We sought the pressure at which the Young's modulus of NaYS2 (R-3m) reaches 78 GPa, within 1 GPa. The Young's modulus was calculated with PBEsol in Quantum ESPRESSO 7.5. Only 0, 0.5, 1 and 2 GPa are available as settings for the runs.

The run at 0.5 GPa gives 81 GPa. The value is too high, and one run does not show which way to go. A run at 0 GPa gives 78 GPa. This meets the target within the tolerance. The search required two runs.